The aim is to find, among 10 crystals of space group P4mm, one with a formation energy of -0.73 eV/atom ± 0.06 eV/atom. Candidates are calculated one by one with MACE-MPA-0 in MACE. The mean nearest-neighbour distance of each candidate is known from earlier calculations:

| candidate | mean nearest-neighbour distance (Å) |
|---|---|
| TiAlNiRu | 2.5726 |
| SrZrPd4Si4 | 2.5503 |
| FeCu3Sb2 | 2.6109 |
| Ba2ZrHfN4 | 2.2678 |
| CeCu2BiSe2O2 | 2.4344 |
| Al5Co2PtRu2 | 2.5399 |
| CaHfPb2O6 | 2.1686 |
| Nb3Mo3C4 | 2.1226 |
| CoCuPtMo9 | 2.7153 |
| NaGaTeSe | 3.0362 |

The choice is guided by earlier results for crystals of space group P4mm. In these, the formation energy is mostly higher where the mean nearest-neighbour distance is larger. The search begins with CoCuPtMo9. The calculated formation energy is 0.09 eV/atom. The result exceeds the target. We move to CeCu2BiSe2O2, with a smaller mean nearest-neighbour distance of 2.4344 Å, and get -1.37 eV/atom. Linear estimate: a mean nearest-neighbour distance of about 2.5575 Å. Nearest candidate left: SrZrPd4Si4, with 2.5503 Å. Result: -0.72 eV/atom. This crystal is the one that was looked for.